## Screening crystals of space group P-6m2 for a target minimum direct gap

Which of these 8 crystals of space group P-6m2 has a minimum direct gap of 4.7 eV, within 0.1 eV? The minimum direct gap is calculated with WC in SIESTA 5.4.2, one candidate at a time. The mean nearest-neighbour distance of every candidate is already known from earlier calculations:

| candidate | mean nearest-neighbour distance (Å) |
|---|---|
| LiO | 1.806 |
| AlGaIn2O6 | 1.970 |
| Sc5AlN6 | 2.106 |
| Mg2ScSe3F | 2.567 |
| GaInBi2O6 | 2.107 |
| MgZnO2 | 2.010 |
| KCaCO3F | 1.774 |
| SiGe | 2.393 |

Since earlier results for crystals of space group P-6m2 show a larger mean nearest-neighbour distance mostly going with a smaller minimum direct gap, the search follows that pattern when choosing candidates.

The search begins with Mg2ScSe3F, at 1.6 eV. That is too low, so next comes a crystal with a smaller mean nearest-neighbour distance: LiO, at 1.806 Å. It gives 2.1 eV. The result is below the target, so the next candidate should have a smaller mean nearest-neighbour distance. KCaCO3F, with 1.774 Å, comes out at 4.6 eV. That fits, so the search stops with this crystal.